Among 11 crystals of space group C2/m, we look for a longitudinal speed of sound of 5.372 km/s, give or take 0.200 km/s. The candidates are calculated one after another using SevenNet-l3i5 in SevenNet 0.13.0. The table below gives the known mean atomic mass of each candidate.

| candidate | mean atomic mass (u) |
|---|---|
| MgHf4Pt | 156 |
| HfWMo2N4 | 76 |
| CoNi2Sn2S2 | 68 |
| HfSi3S8 | 43 |
| NaZr2BiO6 | 51 |
| Sc2Al2InN5 | 33 |
| Cr2Al2C3 | 28 |
| AlIn6N7 | 58 |
| Cu5AuSn6 | 102 |
| Y2Si2Se7 | 72 |
| Zr7NbN8 | 53 |

Among crystals of space group C2/m, a higher mean atomic mass has mostly gone with a lower longitudinal speed of sound in earlier results, which helps us decide what to try.

Our first calculation is for Y2Si2Se7, and it gives a longitudinal speed of sound of 3.846 km/s. With the result below the target, the next choice is HfSi3S8, which has a lower mean atomic mass of 43 u. Its result is 5.451 km/s. That lies close enough to 5.372 km/s, so this is the crystal the search was meant to find.